This section determines the biaxial strain in the (001) plane at which the mean nearest-neighbour distance of Be12Co (I4/mmm) equals 2.1135 Å to within 0.0010 Å, using PET-OMat-S calculations in UPET. Within the present scheme, calculations are possible exclusively at -1.5, -1, -0.5 and 0 %.

The first run, at 0 %, gives 2.1271 Å. The current value is too high. It is known that stretching a crystal usually moves its atoms apart. The search therefore moves to -0.5 %, which yields 2.1219 Å. Linear estimation from the last two results places the target near -1.31 %. The closest setting available is -1.5 %, where the value is 2.1117 Å. As the runs at -1.5 % and -0.5 % lie on either side of the target, the setting -1 % between them is tried next and gives 2.1167 Å. No available setting meets the tolerance. The neighbouring settings -1.5 % and -1 % bracket the target of 2.1135 Å, and of these -1.5 % comes closest, with 2.1117 Å. Interpolating linearly between them gives an estimate of about -1.32 %.